The aim is to find, among 13 films with (100) faces, one with a minimum direct gap of 4.22 eV to within 0.10 eV. Each candidate was calculated in turn with r2SCAN+D3(BJ) in the unnamed plane-wave code.

From earlier calculations, the candidates have the following mean nearest-neighbour distances:

| candidate | crystal structure | film | mean nearest-neighbour distance (Å) |
|---|---|---|---|
| LaSbO4(100) | Pbcn | 8.1 Å | 2.0144 |
| HfO2(100) | P4_2/nmc | 8.9 Å | 2.0495 |
| Ga2O3(100) | Pbcn | 11.0 Å | 1.9026 |
| ScZrTaO6(100) | P4_2nm | 7.2 Å | 1.9556 |
| AlGa2P3(100) | Imm2 | 11.7 Å | 2.3321 |
| ZnO(100) | P4_2/mnm | 8.3 Å | 1.8839 |
| Sc4Se2SO3(100) | C2 | 4.4 Å | 2.1673 |
| ZnCd2Se2S(100) | I-4m2 | 4.2 Å | 2.4211 |
| Zn2GeSnAs4(100) | I-4 | 8.6 Å | 2.4401 |
| NaScZn4N4(100) | P2/m | 11.5 Å | 2.0489 |
| ZrHfO4(100) | Pmmn | 3.6 Å | 1.9844 |
| ZrTiO4(100) | I-4m2 | 3.9 Å | 1.8989 |
| CdSO4(100) | Pmn2_1 | 16.3 Å | 1.6018 |

Going by earlier results for films with (100) faces, candidates with a larger mean nearest-neighbour distance should mostly have a smaller minimum direct gap, so the choice is made on that basis.

The search starts with ScZrTaO6(100), giving 3.97 eV.

The result is below the target, so we moved to Ga2O3(100), whose mean nearest-neighbour distance is smaller at 1.9026 Å. It gives 3.02 eV.

The result for Ga2O3(100) moved away from the target, against the rule of thumb, so the mean nearest-neighbour distance is not all that counts. The search continues. Since the value falls short, we chose CdSO4(100), with a smaller mean nearest-neighbour distance of 1.6018 Å, and obtained 4.12 eV.

This meets the target of 4.22 eV, so it is the crystal in question.